The lattice parameter c of Al3Ni2 (P-3m1) depends on the pressure. We look for the pressure that gives 4.8538 Å, within 0.0030 Å. For this we run r2SCAN calculations in the unnamed plane-wave code. The runs are limited to 0, 2, 4 and 6 GPa.

The first run is at 0 GPa. It gives 4.8764 Å.

The last result was too high. The next step follows from the fact that pressure usually shortens the lattice parameters. We therefore try 2 GPa. The run gives 4.8557 Å. The value lies within the tolerance. We stop after two runs.